# Finding the share of In replaced by B that gives InP (zinc blende) a chosen mean nearest-neighbour distance

Calculations with PBEsol in Quantum ESPRESSO 7.5 are used to find the share of In replaced by B at which InP (zinc blende) has a mean nearest-neighbour distance of 2.1826 Å. A deviation of up to 0.0300 Å is accepted. A run can be set up at 0, 25, 50, 75 and 100 %, but not at any other setting.

Starting at 0 %, the calculation gives 2.5433 Å. The first run used a setting at one end of the range, and its result was too high. Only settings on one side of it remain. The next run uses 25 % and gives 2.2280 Å.

The direction was right, but the step was too short. Going further to 50 % gives 2.1648 Å. This is within the tolerance, and the search ends after three runs. Between the runs, the value would be exactly 2.1826 Å at about 43.0 %, by interpolation.